Calculations with LDA in SIESTA 5.4.2 were used to determine at which biaxial strain in the (001) plane the density of Ga2In4Sb3P3 (Cm) comes to 5.34 g/cm³, within 0.01 g/cm³. Runs are available at -1.6, -0.8, 0, +0.8 and +1.6 % and at no other settings, which means the setting in question can only be one of these.

Starting at 0 %, the calculation gives 5.38 g/cm³. It is known that stretching a crystal usually lowers its density. With the current value too high, this pointed the search toward +1.6 %, and the run there gave 5.29 g/cm³.

A straight line through the last two runs reaches the target at about +0.71 %, so the nearest available setting, +0.8 %, is taken next and gives 5.34 g/cm³. This lies within the tolerance, so the search ends here after three runs.

The table below lists every run described above, in the order in which it was carried out.

```
strain (%)  density (g/cm³)
0                      5.38
1.6                    5.29
0.8                    5.34
```